**Screening of films with (110) faces for a given surface energy**

We ask which of 15 films with (110) faces has a surface energy of 0.877 J/m², within 0.080 J/m². We compute the surface energy for one candidate at a time with r2SCAN in GPAW.

The following table lists the mean nearest-neighbour distance of every candidate from earlier calculations.

```
candidate	crystal structure	film	mean nearest-neighbour distance (Å)
AlN(110)	zinc blende	10.8 Å	1.8531
BeS(110)	zinc blende	10.3 Å	2.0669
CuBr(110)	zinc blende	10.1 Å	2.4123
LiI(110)	rock salt	10.6 Å	2.8761
NaI(110)	rock salt	6.8 Å	3.1724
LiGaSe2(110)	I-42d	8.3 Å	2.3944
Li2S(110)	antifluorite	8.1 Å	2.4086
AlP(110)	zinc blende	13.5 Å	2.3475
ZnO(110)	zinc blende	9.7 Å	1.9189
BeSiAs2(110)	I-42d	7.5 Å	2.2554
HfO2(110)	P4_2/mnm	6.9 Å	1.9904
GeSnSe2(110)	Cmc2_1	8.3 Å	2.6031
TiRhAs(110)	half-Heusler	6.2 Å	2.4736
BP(110)	zinc blende	11.2 Å	1.9355
NbP(110)	I4_1md	4.7 Å	2.4884
```

Previous results on films with (110) faces indicate that the surface energy is mostly lower where the mean nearest-neighbour distance is larger. The search relies on this trend. Our first candidate, CuBr(110), yields 0.089 J/m². Since the value is below the target, we try BeS(110), with a smaller mean nearest-neighbour distance of 2.0669 Å. This gives 0.704 J/m². We draw a straight line through the last two results. It places the target near a mean nearest-neighbour distance of 1.9697 Å. The nearest remaining candidate, HfO2(110) at 1.9904 Å, gives 1.023 J/m². A total of three runs did not yield the wanted crystal. The search rule, together with these results, points to a mean nearest-neighbour distance between 1.9904 Å and 2.0669 Å. None of the untried candidates has a mean nearest-neighbour distance within these bounds. The result closest to the target was that of HfO2(110), at 1.023 J/m².